Among 13 crystals of space group Fm-3m, one with a density of states near the Fermi level of 1.40 states/eV per atom within 0.04 states/eV per atom is the goal. We compute the density of states near the Fermi level candidate by candidate with r2SCAN+rVV10 in VASP. The crystal structures rest on a relaxation with r2SCAN, carried out before the present calculations.

The following table gives the known mean atomic mass of all candidates.

| candidate | mean atomic mass (u) |
|---|---|
| Nb6AlSnC2 | 72.7 |
| Cs2WCl6 | 73.6 |
| Sr2CrSnO6 | 44.2 |
| La2CrNiO6 | 48.5 |
| Sr2LaZrO6 | 50.1 |
| Zr6AlSnC2 | 71.7 |
| Sr2CrPbO6 | 53.0 |
| Sr2LaHfO6 | 58.9 |
| Sr2HfCrO6 | 50.2 |
| Sr2LaTiO6 | 45.8 |
| Ti6AlSnC2 | 45.7 |
| Sr2TiCrO6 | 37.1 |
| AlFe6SnC2 | 50.5 |

For crystals of space group Fm-3m, earlier results link a higher mean atomic mass to a higher density of states near the Fermi level in most cases, and the search relies on this link.

A calculation for La2CrNiO6, the first candidate, yields 0.64 states/eV per atom. That is too low, so the next candidate has a higher mean atomic mass: Cs2WCl6, at 73.6 u. It gives 1.40 states/eV per atom. This matches the target of 1.40 states/eV per atom, and the search stops after two runs.